Goal: a band gap of 1.76 eV (tolerance 0.02 eV) for Zn2GeSnO6 (R3), by adjusting the biaxial strain in the (0001) plane. Method: PBEsol in SIESTA. The geometries come from a prior relaxation with r2SCAN. My runs are restricted to a fixed set of settings, namely 0, +0.75, +1.5 and +2.25 %.

The first run, at +1.5 %, gave 1.64 eV. With the value too low and only one run done, I chose +0.75 % as a probe. It gave 1.75 eV. The result lies within the tolerance of the target, so no further runs are needed.